The question addressed here is which biaxial strain in the (010) plane brings the volume per atom of ZrSi (Cmcm) to 16.659 Å³, to within 0.030 Å³, and it is answered by a series of LDA calculations with CP2K 2026.2. Only the settings -2.25, -1.5, -0.75 and 0 % are admissible in the runs, which means that the search proceeds over these values alone.

Starting at 0 %, we obtain 16.879 Å³. As the current result is too high and stretching a crystal usually gives it more volume, the search continues on the side this indicates, with -0.75 %. That run gives 16.680 Å³. The result therefore agrees with the target of 16.659 Å³ within the tolerance, and no further runs are needed.